### Crystals that contain silicon with a given mean nearest-neighbour distance

Which of 10 crystals that contain silicon has a mean nearest-neighbour distance of 2.89 Å, within 0.03 Å? The mean nearest-neighbour distance is calculated for one candidate at a time with rev-vdW-DF2 in VASP. The candidates, with their known mean atomic mass:

<table>
<tr><th>candidate</th><th>mean atomic mass (u)</th></tr>
<tr><td>SiGe2PbTe5 (P3m1)</td><td>113.2</td></tr>
<tr><td>RuSi (CsCl type)</td><td>64.6</td></tr>
<tr><td>Mg2SiSnN4 (I-4)</td><td>31.4</td></tr>
<tr><td>WSiSb2O8 (Pm)</td><td>48.6</td></tr>
<tr><td>SrSiN2 (P-6m2)</td><td>35.9</td></tr>
<tr><td>W3Si5Ge (Cm)</td><td>85.0</td></tr>
<tr><td>SiSeCl2 (C2/m)</td><td>44.5</td></tr>
<tr><td>SiPb2C (Pmm2)</td><td>113.6</td></tr>
<tr><td>Ni2Si (P6_3/mmc)</td><td>48.5</td></tr>
<tr><td>Ti2Si3Sn2C3 (P3m1)</td><td>45.3</td></tr>
</table>

Earlier results for crystals that contain silicon show that those with a higher mean atomic mass mostly have a larger mean nearest-neighbour distance, which guides the choice of candidates. Calculation begins with Ni2Si, whose mean nearest-neighbour distance is 2.33 Å. To raise the result, SiGe2PbTe5, with a higher mean atomic mass of 113.2 u, is calculated next: 2.88 Å. The search ends here, as this crystal fulfils the requirement.